Volume per atom as a means to set the pressure of FeSi (CsCl type)

We determine, with PBE in the unnamed code, the volume per atom at which FeSi (CsCl type) attains a pressure of -8.9 GPa to within 1.0 GPa. The accessible settings are restricted to 10.079, 10.289, 10.501, 10.552, 10.709 and 10.919 Å³.

A first calculation at 10.552 Å³ yields -1.2 GPa.

With the value too high, the next step follows from physics: a smaller volume means a higher pressure. Hence 10.709 Å³, giving -4.5 GPa.

Linear estimation puts the target at about 10.918 Å³. The nearest setting available is 10.919 Å³, giving -8.5 GPa.

This meets the target of -8.9 GPa within tolerance, ending the search after three runs.